# Search over biaxial strain in the (11-20) plane for the mean nearest-neighbour distance of LiTiS2 (P-3m1)

Target: a mean nearest-neighbour distance of 2.4971 Å for LiTiS2 (P-3m1), within 0.0010 Å. Setting varied: biaxial strain in the (11-20) plane. Method: PET-MAD-S 1.6 in UPET. Values are available at -0.8, 0, +0.8 and +1.6 %. Other settings have no entries.

The first run, at 0 %, gives 2.4911 Å. So far the result is too low. We know that stretching a crystal usually moves its atoms apart. This points to +1.6 %, which gives 2.5021 Å. A linear estimate places the target at about +0.87 %. So the next run is at +0.8 %, which gives 2.4965 Å. This is within the tolerance. The search ends here.